We seek, among 9 iron-doped crystals, a crystal whose change in volume per atom equals -0.420 % to within 0.040 %, calculating the change in volume per atom of each candidate in turn with UPET 0.3.1 using PET-OMat-S.

Earlier calculations provide the distance to the site's neighbours for every candidate, as summarised below.

\begin{tabular}{lrrr}
\hline
candidate & crystal structure & defect & mean distance to neighbours (Å) \\
\hline
ZnAl4Ni & I422 & Fe-doped, cell of 24 atoms & 2.53 \\
Co & hcp & Fe-doped, cell of 36 atoms & 2.49 \\
ZnGaTlO4 & R3m & Fe-doped, cell of 28 atoms & 1.99 \\
In2S3 & R-3c & Fe-doped, cell of 40 atoms & 2.54 \\
Co3NiSi4 & P4/mmm & Fe-doped, cell of 32 atoms & 2.43 \\
GaAs & wurtzite & Fe-doped, cell of 36 atoms & 2.42 \\
AlCo & P4/mmm & Fe-doped, −0.5\% biaxial strain in the (001) plane, cell of 32 atoms & 2.46 \\
BaNiO2 & Cmcm & Fe-doped, cell of 32 atoms & 1.90 \\
CoF2 & P4\_2/mnm & Fe-doped, −1.6\% biaxial strain in the (001) plane, cell of 24 atoms & 2.08 \\
\hline
\end{tabular}

The choice of candidates was guided by earlier results for iron-doped crystals, in which a larger distance to the site's neighbours is mostly accompanied by a smaller change in volume per atom.

Beginning with Fe-doped In2S3, one obtains a change in volume per atom of -1.198 %.

Since the target is undershot, the next candidate is Fe-doped CoF2, whose distance to the site's neighbours is smaller at 2.08 Å, and it returns 0.619 %.

The value lies above the target, which points to a candidate whose distance to the site's neighbours is larger. For Fe-doped ZnAl4Ni, with 2.53 Å, the result is -0.077 %.

Taken together, the results obtained so far and the rule that guided the search place the desired crystal at a distance to the site's neighbours between 2.53 Å and 2.54 Å, yet none of the untried candidates falls within that window. The closest value came from Fe-doped ZnAl4Ni, at -0.077 %.